Choosing among crystals of space group I-4m2 by elastic constant C13

The task is to find, among 12 crystals of space group I-4m2, a crystal whose elastic constant C13 is 39.60 GPa. A deviation of 5.00 GPa is allowed. The calculations use SevenNet-0+D3(BJ) in SevenNet 0.13.0, one crystal after another.

Each candidate's mean nearest-neighbour distance is known from earlier calculations and is shown in the table.

```
candidate  mean nearest-neighbour distance (Å)
ZrHfO4                                  2.0758
ZrHfS4                                  2.5216
HfSi2SnO8                               1.7174
ZrHfSe4                                 2.6467
LaTaSi2O8                               1.7461
Al3As2P                                 2.4092
CdHg4S5                                 2.5592
ScTaSi2O8                               1.7057
ScTaGe2O8                               1.8099
CdHg4Te5                                2.8347
ZrHfGe2O8                               1.8203
In3As2P                                 2.5960
```

What do earlier results tell us? For crystals of space group I-4m2, the elastic constant C13 is mostly lower when the mean nearest-neighbour distance is larger. We pick candidates with this in mind.

We start with ZrHfO4. The result is 137.61 GPa. Too high. We move to a larger mean nearest-neighbour distance and choose CdHg4Te5 (2.8347 Å). This gives 37.24 GPa. This crystal meets the target of 39.60 GPa. We stop after two runs.